### Selecting among crystals that contain phosphorus by density

The question is which of 9 crystals that contain phosphorus has a density of 4.421 g/cm³, within 0.070 g/cm³. The density is calculated with PET-OMAD-S+D3(BJ) in UPET 0.3.1, for one candidate at a time. The table lists each candidate with its mean atomic mass, which is already known.

| candidate | mean atomic mass (u) |
|---|---|
| Al2GaP3 (P3m1) | 36 |
| In6SbAs2P3 (P31m) | 88 |
| NbP (I4_1md) | 62 |
| Ag3PS4 (Pmn2_1) | 60 |
| AlGa2In3P6 (Pm) | 58 |
| Al2GaInP4 (I-42m) | 45 |
| AlIn3P4 (Pmm2) | 62 |
| Ga8SbP7 (F-43m) | 56 |
| Al2SbP (R3m) | 52 |

The choice is guided by earlier results. For crystals that contain phosphorus, those with a higher mean atomic mass mostly show a higher density.

NbP is the first candidate. Its density is 6.843 g/cm³. Since this is too high, Al2GaP3 is chosen next. Its mean atomic mass, 36 u, is lower. It gives 3.023 g/cm³. On a straight line through the last two points, the target lies at a mean atomic mass of about 46 u. Al2GaInP4, with 45 u, is nearest among those left. Its result is 3.598 g/cm³. A straight line through the last two results puts the target at a mean atomic mass of about 58 u. Of the candidates left, AlGa2In3P6 comes nearest, at 58 u. It gives 4.372 g/cm³. This crystal fits. Four runs were made in all.